### Dependence of the lattice parameter a of AlBN2 (P3m1) on the pressure and search for a target value

The question addressed here is which pressure yields a lattice parameter a of 2.8178 Å for AlBN2 (P3m1), within 0.0030 Å. It is answered by PBEsol calculations in VASP. Runs are possible at 0, 4, 8 and 16 GPa only, and no other settings were considered.

A first run at 0 GPa gives 2.8511 Å.

Because pressure usually shortens the lattice parameters, and the current value is too high, the search was moved to 8 GPa. There, 2.8196 Å was obtained.

Since the deviation from 2.8178 Å is within the tolerance, this setting was accepted and the search was terminated after two runs.